At which strain along [0001] under uniaxial stress does SiC (R3m) have a volume per atom of 10.209 Å³, within 0.010 Å³? We answer this question with PBEsol calculations in the unnamed code. Our runs are limited to the settings -1.6, -0.8, 0, +0.8 and +1.6 %.

We begin with a run at 0 %, which gives 10.335 Å³.

So far the result is too high. We know that stretching a crystal usually gives it more volume. This points to -1.6 %, which yields 10.203 Å³.

This meets the target of 10.209 Å³ within the tolerance, and the search finishes after two runs.

Interpolation between the runs places the exact value of 10.209 Å³ at about -1.527 %.